Using r2SCAN+rVV10 in VASP, we will search for the biaxial strain in the (0001) plane at which the minimum direct gap of BN (P6_3/mmc) comes to 4.092 eV, allowing a deviation of 0.009 eV. For this question, the allowed settings are -0.75, 0, +0.75 and +1.5 %. A run at any other setting is not possible.

The first calculation, at -0.75 %, gives 4.212 eV.
The first run already used a setting at the end of the range, and its value came out too high. That leaves only the settings on one side of it, so the next run uses +0.75 %. It gives 4.086 eV.
This result is close enough to the target of 4.092 eV, and the search stops here after two runs.